This section searches 11 crystals of space group Pm for one whose minimum direct gap is 0.7 eV, within 0.1 eV. Each candidate is calculated in turn with MS2 in GPAW. All structures used here had first been relaxed with PBEsol. For every candidate, the mean atomic mass is known in advance. The values are as follows.

```
candidate,mean atomic mass (u)
InAlN2,42.5
GaInN2,53.1
ScInN2,46.9
RbNaH2O2,23.7
YInN2,57.9
Ta2NbSbO10,52.6
Al2GaInSbAsP2,62.1
AlGa7Sb2As6,75.5
In2AsP,83.9
Ga2In2As3P,78.1
AlGa7Sb2P6,59.0
```

Since earlier results for crystals of space group Pm show that those with a higher mean atomic mass mostly have a smaller minimum direct gap, the mean atomic mass of each candidate offered a guide to where its minimum direct gap would lie. The search starts with RbNaH2O2, which gives a minimum direct gap of 3.0 eV. This is too high, so a crystal with a higher mean atomic mass is next: Al2GaInSbAsP2, whose mean atomic mass is 62.1 u. It gives 0.7 eV. This crystal is the one that was looked for, and the search ends after two runs.